## Which of the crystals that contain magnesium meets the effective electron mass requirement

Among 9 crystals that contain magnesium, we look for one whose effective electron mass equals 0.382 mₑ within 0.010 mₑ. Quantum ESPRESSO calculates the effective electron mass at the LDA level for one candidate at a time. A prior PBE relaxation fixes the structures used here.

The table below lists the band gap of each candidate from earlier calculations.

| candidate | band gap (eV) |
|---|---|
| MgZrO3 (I4/mcm) | 1.93 |
| MgSiO3 (R3c) | 5.05 |
| BaMgTe4 (P2_1/c) | 0.93 |
| Mg4NbInO8 (I-4) | 2.54 |
| MgZn2CdTe4 (Cm) | 0.87 |
| MgZn2CdO4 (P3m1) | 0.50 |
| MgZnCdS3 (P3m1) | 1.38 |
| Mg2TiSiO6 (R3) | 3.31 |
| MgZnAl4O8 (F-43m) | 4.25 |

For crystals that contain magnesium, earlier results link a larger band gap to a larger effective electron mass in most cases, and the search follows this trend.

The search begins with MgZn2CdO4. Its effective electron mass comes out at 0.152 mₑ. The result falls short of the target. We move to a larger band gap and take BaMgTe4 (0.93 eV), which yields 0.376 mₑ. The result lies within the tolerance, so this is the crystal we look for, found after two runs.